The question is at which biaxial strain in the (001) plane the maximum zone-centre phonon frequency without LO shift of LuIO (P4/nmm) reaches 506 cm⁻¹, within 3 cm⁻¹. I answered it with PBE+D3(BJ) calculations in VASP 6.6.1. We can run the calculations at -2, -1, 0, +1 and +2 % and at no other setting.

The first run, at −1 %, gives 549 cm⁻¹. The result lies above the target, so a second point is needed to find the direction. At 0 % the value is 535 cm⁻¹.

A straight line through the last two runs reaches the target at about +2.1 %. The nearest available setting is +2 %, which gives 506 cm⁻¹. The search ends at +2 %, where the value of 506 cm⁻¹ meets the target. It needed three runs.